Using revTPSS in VASP 6.6.1, we look for the pressure that brings the volume per atom of Ti2CS (P6_3/mmc) to 12.4 Å³, within 0.1 Å³. The runs can only be made at the following settings: 0, 2, 4 and 8 GPa.

The search begins with a run at 2 GPa, which gives 12.2 Å³.

To correct a value that is too low, we use the fact that pressure lowers the volume per atom. This leads to 0 GPa, and the run gives 12.4 Å³. This meets the tolerance, and the search finishes.